Matching a set band gap among crystals that contain oxygen

Target: a band gap of 0.78 eV, within 0.10 eV, among 10 crystals that contain oxygen. Candidates are run one by one with optB88-vdW in SIESTA.

Candidates and their formation energy, known from earlier calculations:

| candidate | structure | formation energy (eV/atom) |
|---|---|---|
| SrHfO3 | cubic perovskite | -3.782 |
| TaSbO5 | I4mm | -1.868 |
| LaAlO3 | Imma | -3.668 |
| Zn2GeO4 | Cmmm | -1.618 |
| MgZn2CdO4 | Pm | -1.992 |
| AlSbO4 | P6_3mc | -1.674 |
| K4Bi2O5 | Amm2 | -1.503 |
| SnPb3O | Pm-3m | -0.408 |
| Ni2SI2O | Pmm2 | -0.642 |
| BaCaRu2O6 | I-42m | -2.152 |

Among crystals that contain oxygen, a higher formation energy has mostly gone with a smaller band gap in earlier results, and the choice follows this. First: LaAlO3, with a band gap of 3.74 eV. Too high. Next comes K4Bi2O5, with a higher formation energy of -1.503 eV/atom, giving 0.00 eV. On a straight line through the last two points, the target lies near a formation energy of -1.955 eV/atom. MgZn2CdO4 (-1.992 eV/atom) is nearest and yields 0.91 eV. A linear estimate gives a formation energy of about -1.922 eV/atom. The closest remaining candidate is TaSbO5, at -1.868 eV/atom, with 1.22 eV. The rule of thumb fails for TaSbO5, whose result moved off target. Since formation energy is not all that counts, more candidates follow. Since the result exceeds the target, the next candidate should have a higher formation energy. This is Zn2GeO4 (-1.618 eV/atom), which gives 0.73 eV. This is the crystal that was sought, and the search ends.